To find a crystal with a band gap of 3.4 eV (within 0.1 eV) among 11 crystals that contain gallium, I ran r2SCAN calculations in the unnamed plane-wave code, one candidate after another.

The mean atomic mass of each candidate, which was already available, is shown in the table that follows.

\begin{tabular}{lrr}
\hline
candidate & structure & mean atomic mass (u) \\
\hline
InGa3N4 & P3m1 & 47.5 \\
Ga4SbAs3 & I-42m & 78.2 \\
AlGa2N3 & I4/mmm & 34.7 \\
LuGaN2 & R-3m & 68.2 \\
GaP & I-4m2 & 50.3 \\
GaN & zinc blende & 41.9 \\
Ga3AlN4 & P-4m2 & 36.5 \\
GaAlAs2 & R3m & 61.6 \\
GaAlAs2 & P-4m2 & 61.6 \\
K3GaF6 & Fm-3m & 30.1 \\
GaAlN2 & P3m1 & 31.2 \\
\hline
\end{tabular}

For crystals that contain gallium, previous results suggest that where the mean atomic mass is higher, the band gap is mostly smaller. I let that guide the search.

First up was LuGaN2, at 1.9 eV.

That is too low, so the next candidate had a lower mean atomic mass: GaP, at 50.3 u. It gave 1.6 eV.

With GaP the search went backwards, despite the rule of thumb, so the mean atomic mass evidently isn't everything. Since the result is below the target, I picked AlGa2N3, whose mean atomic mass is lower, at 34.7 u. It came out at 1.9 eV.

Since the result is below the target, I picked K3GaF6, whose mean atomic mass is lower, at 30.1 u. It came out at 7.0 eV.

Fitting a straight line to the last two results gives a mean atomic mass of 33.3 u or so for the target. Among the rest, GaAlN2 is closest at 31.2 u, and its value came to 3.4 eV.

So this is the crystal in question, and the search ended after five runs.